To find a crystal among 15 films that contain thorium with a surface energy of 1.40 J/m² (within 0.04 J/m²), I calculated candidates one at a time using PBEsol in the unnamed plane-wave code.

Based on earlier calculations, the candidates have the following mean nearest-neighbour distance:

| candidate | crystal structure | film | mean nearest-neighbour distance (Å) |
|---|---|---|---|
| ThCd3(0001) | P6_3/mmc | 7.3 Å | 3.09 |
| Th2Al(101) | I4/mcm | 4.5 Å | 3.06 |
| Th3Si2(101) | P4/mbm | 7.3 Å | 2.78 |
| ThPdSn(110) | half-Heusler | 7.1 Å | 2.81 |
| ThTl3(111) | Cu3Au type | 11.0 Å | 3.25 |
| ThWB4(010) | Cmmm | 14.4 Å | 2.04 |
| Th2SiGe(010) | Pmc2_1 | 11.7 Å | 2.83 |
| ThS2(001) | Pnma | 17.1 Å | 2.78 |
| ThHg2(11-20) | P6_3/mmc | 4.8 Å | 3.17 |
| ThAlRh(10-10) | P-62m | 18.4 Å | 2.74 |
| Th2Ag(101) | I4/mcm | 6.8 Å | 3.05 |
| Th3Y(111) | Cu3Au type | 5.7 Å | 3.35 |
| ThAg2(11-20) | P6/mmm | 7.2 Å | 2.91 |
| ThBaTe4(110) | C2/m | 11.4 Å | 3.06 |
| ThRhSi3(100) | I4mm | 6.4 Å | 2.49 |

To pick the next candidate, it helps that earlier results for films that contain thorium show the surface energy mostly falling as the mean nearest-neighbour distance rises: a larger mean nearest-neighbour distance tends to mean a lower surface energy. First up is ThBaTe4(110), which gives 0.60 J/m². That is too low, so a crystal with a smaller mean nearest-neighbour distance comes next: ThRhSi3(100), whose mean nearest-neighbour distance is 2.49 Å. It gives 1.51 J/m². With the last result too high, ThAlRh(10-10) follows (mean nearest-neighbour distance 2.74 Å, which is larger), and it gives 1.66 J/m². Here ThAlRh(10-10) breaks the rule of thumb, moving away from the target, so more than mean nearest-neighbour distance matters. To bring the value down, ThAg2(11-20) is next, as its mean nearest-neighbour distance is larger (2.91 Å). The result is 1.50 J/m². Drawing a straight line through the last two points, the target sits near a mean nearest-neighbour distance of 3.02 Å. The closest remaining candidate is Th2Ag(101) at 3.05 Å, which gives 1.38 J/m². With that, the search is over, since this crystal meets the target within tolerance.